This part looks for the biaxial strain in the (0001) plane that gives AlN (wurtzite) a strain normal to the plane of -0.672 %, within 0.090 %. All runs use PBE in Quantum ESPRESSO. The workflow supports runs at -1.5, -0.75, +0.75 and +1.5 % and at no other settings.

The first run, at -1.5 %, gives 0.797 %. The value so far is too high. Since a crystal that is stretched in a plane usually gets thinner across it, the next setting to try is -0.75 %, which gave 0.404 %. Drawing a straight line through the last two results puts the target at about +1.30 %. We run at +1.5 %, the closest setting available, and get -0.854 %. The results at -0.75 % and +1.5 % bracket the target. We pick +0.75 %, between the two, and get -0.418 %. This one does not resolve. The target, -0.672 %, falls between the results for the neighbouring settings +0.75 % and +1.5 %, and both are outside the tolerance. +1.5 % is the closer of the two, giving -0.854 %. A straight-line estimate places the target at about +1.19 %.